**Searching crystals that contain zirconium for a given maximum zone-centre phonon frequency without LO shift**

To find which of 13 crystals that contain zirconium reaches a maximum zone-centre phonon frequency without LO shift of 360.1 cm⁻¹ (within 20.0 cm⁻¹), I calculated candidates one after the other using PET-OMat-S in UPET. Here are the known values of the mean atomic mass for all the candidates.

<table>
<tr><th>candidate</th><th>mean atomic mass (u)</th></tr>
<tr><td>ZrO2 (fluorite)</td><td>41.1</td></tr>
<tr><td>Zr4TiN5 (C2/m)</td><td>48.3</td></tr>
<tr><td>Zr2Hf3N5 (R-3m)</td><td>78.8</td></tr>
<tr><td>ZrTa3Si2 (Fmm2)</td><td>115.0</td></tr>
<tr><td>SrZrTiFeO6 (F-43m)</td><td>37.9</td></tr>
<tr><td>ZrNb3Si4 (Pm)</td><td>60.3</td></tr>
<tr><td>Zr2TaP3 (I4/mmm)</td><td>76.1</td></tr>
<tr><td>Li2ZrWO6 (R3)</td><td>38.5</td></tr>
<tr><td>ZrMo2N3 (Immm)</td><td>54.2</td></tr>
<tr><td>Zr5TaC4 (P3m1)</td><td>68.5</td></tr>
<tr><td>ZrHf3N4 (Imm2)</td><td>85.3</td></tr>
<tr><td>CaZrGa2Si2 (Imm2)</td><td>54.5</td></tr>
<tr><td>ZrCdSeO2 (P4/mmm)</td><td>62.9</td></tr>
</table>

Among crystals that contain zirconium, a higher mean atomic mass has mostly gone with a lower maximum zone-centre phonon frequency without LO shift in earlier results. That steered which candidate I picked next. Starting with Zr4TiN5, I got a maximum zone-centre phonon frequency without LO shift of 520.8 cm⁻¹. To bring the value down, I chose Zr2TaP3, with a higher mean atomic mass of 76.1 u, and it gave 358.0 cm⁻¹. That puts it within the tolerance, so I stopped the search with this crystal.